Target: a volume per atom of 21.41 Å³, within 0.50 Å³, from a pool of 11 crystals that contain copper. Each run covers one candidate, using PBE in SIESTA 5.4.2. Each candidate's mean atomic mass is known beforehand and given below.

```
candidate	structure	mean atomic mass (u)
Al5Cu4Ag	C2/m	50
CuH	wurtzite	32
Cu2PdH2	I4/mmm	47
Cu2SnBi	Pmmn	114
Cu2SnBi	P-6m2	114
Al2NiCu4Ag	R3m	59
NiCu2Ag	P2/m	73
Cu2ZnSnS4	I-42m	55
NiCuAg2Au4Sn4	C2/m	133
Cu2Ag3Cl5	C2/m	63
ScAl6Cu6	Immm	45
```

Among crystals that contain copper, a higher mean atomic mass has mostly gone with a larger volume per atom in earlier results, and the search uses this as a guide.

1. First up is CuH: 7.97 Å³.
2. Below target, so we choose a higher mean atomic mass. Cu2SnBi (Pmmn) (114 u) gives 21.73 Å³.

The search is therefore over: this crystal meets 21.41 Å³.